## Search for a target maximum zone-centre phonon frequency without LO shift among crystals of space group R3m

Among 11 crystals of space group R3m, a crystal with a maximum zone-centre phonon frequency without LO shift within 10.00 cm⁻¹ of 312.55 cm⁻¹ is sought. Each candidate is calculated in turn with PBEsol+D3, using SIESTA 5.4.2.

For each candidate, the mean nearest-neighbour distance from earlier calculations is given in the table.

```
candidate  mean nearest-neighbour distance (Å)
Al2TeSe                                  2.551
In2BiSb                                  2.841
InAlSb2                                  2.702
BiSbTeSe2                                2.913
AlTlAsP                                  2.439
Ga2TeSe                                  2.500
CdZnS2                                   2.364
In2TeSe                                  2.740
AlInAs2                                  2.500
ZnSiN2                                   1.776
GaSbTeSe2                                2.741
```

Since earlier results for crystals of space group R3m mostly pair a larger mean nearest-neighbour distance with a lower maximum zone-centre phonon frequency without LO shift, the candidates are chosen accordingly.

1. The search begins with AlInAs2. Its maximum zone-centre phonon frequency without LO shift is 357.28 cm⁻¹.
2. This lies above the target. With its larger mean nearest-neighbour distance of 2.551 Å, Al2TeSe is calculated next and gives 459.24 cm⁻¹.
3. Against the rule of thumb, the value for Al2TeSe departs from the target. The mean nearest-neighbour distance is therefore only a partial guide, and the search continues. Being above the target, this calls for a larger mean nearest-neighbour distance. GaSbTeSe2, at 2.741 Å, gives 204.50 cm⁻¹.
4. A linear estimate from the last two results places the target near a mean nearest-neighbour distance of 2.660 Å. The closest remaining candidate is InAlSb2, at 2.702 Å, with 317.80 cm⁻¹.

With a result inside the tolerance, this is the crystal sought, found after four runs.